Calculations with PBEsol in VASP 6.6.1 are used to find the strain along [001] under uniaxial stress at which MgO (rock salt) has a lattice thermal conductivity at 300 K of 58.08 W/(m K). A deviation of up to 0.30 W/(m K) is accepted. Only -1, 0, +1 and +2 % are possible as settings for the runs.

A first run at 0 % gives 57.17 W/(m K). This is below the target, and one run cannot tell which way to move. A second run at -1 % gives 58.72 W/(m K). The search ends without a match. Between -1 % and 0 %, two adjacent settings, the result passes 58.08 W/(m K), yet neither lands within the tolerance. -1 % comes closest, giving 58.72 W/(m K). Interpolating linearly between them gives a setting of about -0.6 %.